Runs with r2SCAN+D3(BJ) in VASP 6.6.1 were made to find the biaxial strain in the (001) plane at which SnSiO4 (Cmmm) had a minimum direct gap of 2.80 eV, within 0.02 eV. Runs were possible only at the following settings: 0, +0.8, +1.6 and +2.4 %.

At 0 %, the first run gave 3.08 eV. A value that was too high came from the first run, which had used the setting at the end of the range. The search therefore continued with +0.8 % on the only side left, and this run gave 2.94 eV. A straight line through the last two runs reached the target at about +1.60 %. The nearest setting available was +1.6 %, which gave 2.80 eV. The tolerance was met at this point, and the search ended.